At which share of As replaced by Sb does the formation energy of Be2SiSnAs4 (I-4) reach -0.19 eV/atom, within 0.01 eV/atom? We answer this with HSE06 calculations in VASP. For this question, the workflow performs runs at 0, 25, 50, 75 and 100 % and at no intermediate setting.

The first run, at 100 %, gives 0.00 eV/atom.
Because the first run already sits at an extreme setting and its value is too high, the search can only move in one direction. The next run takes 75 % and yields -0.05 eV/atom.
A linear estimate from the last two runs puts the target near 5 %. We run at 0 %, the closest available setting, and obtain -0.28 eV/atom.
A straight line through the two latest results meets the target near 29 %, so the next run uses 25 % and returns -0.19 eV/atom.
This lies within the tolerance of the target, so the search ends here.